Among 12 crystals of three elements, one with a mean nearest-neighbour distance of 1.7290 Å, within 0.0500 Å, was sought. Candidates were calculated one after another with LDA, using CP2K. Each candidate's mean atomic mass had been known before the search and is given here.

| candidate | mean atomic mass (u) |
|---|---|
| ZrGe3O8 (C2/m) | 36.4 |
| NaInTe2 (I4/mcm) | 98.3 |
| YAlN2 (P4/mmm) | 36.0 |
| Bi2SbS3 (P3m1) | 106.0 |
| GaBN2 (P-6m2) | 27.1 |
| B2AsN (P-6m2) | 27.6 |
| FeCoSb4 (Fdd2) | 100.3 |
| TiZnNi2 (Heusler) | 57.7 |
| B2AsN (Pm) | 27.6 |
| ZnCd5S6 (P31m) | 68.3 |
| ZrCdAg2 (Heusler) | 104.8 |
| GaHO2 (Pnnm) | 25.7 |

Among crystals of three elements, a higher mean atomic mass had mostly gone with a larger mean nearest-neighbour distance in earlier results. The choice was guided by this.

The first candidate was ZrCdAg2, whose mean nearest-neighbour distance came out as 2.8607 Å.

The result was too high, so a crystal with a lower mean atomic mass was taken next: ZrGe3O8, whose mean atomic mass is 36.4 u. It gave 1.8905 Å.

A candidate with a lower mean atomic mass was needed because the result was too high. GaHO2, with 25.7 u, gave 1.4009 Å.

Taking a linear estimate through the two latest results, the target corresponded to a mean atomic mass of about 32.9 u. YAlN2 came nearest with 36.0 u and gave 2.2586 Å.

Too high. The search moved to a lower mean atomic mass and chose GaBN2, at 27.1 u, which gave 1.6871 Å.

GaBN2 met the target with 1.6871 Å, after five runs.